Screening crystals that contain vanadium for a target shear modulus

The search covers 11 crystals that contain vanadium. The target is a shear modulus of 34.34 GPa with a tolerance of 3.00 GPa, and each candidate is calculated singly with PET-OMat-S in UPET 0.3.1. For each candidate, earlier calculations provide the volume per atom. They are summarised below.

| candidate | volume per atom (Å³) |
|---|---|
| Hf2VC3 (C2/m) | 11.37 |
| HfV3O8 (P2/m) | 10.93 |
| VWC2 (Pmm2) | 9.90 |
| VW2N3 (Amm2) | 9.83 |
| ZrVSi4 (F222) | 14.76 |
| Hf3VB4 (Pm) | 12.03 |
| Nb4VN5 (C2/m) | 10.66 |
| VSi5C6 (P3m1) | 10.68 |
| NbVBi2O8 (I-4m2) | 15.52 |
| Hf2VC3 (I4/mmm) | 11.47 |
| HfVSi2 (Pmn2_1) | 15.14 |

Earlier work on crystals that contain vanadium links the volume per atom to the shear modulus inversely. Where the volume per atom is larger, the shear modulus mostly falls. This guides the selection. The first candidate is Hf2VC3 (C2/m). Its shear modulus comes out as 169.38 GPa. The value exceeds the target, so the search moves to a larger volume per atom. The next candidate, NbVBi2O8, has 15.52 Å³. It yields 33.06 GPa. It meets the target of 34.34 GPa within the tolerance. The search ends after two runs.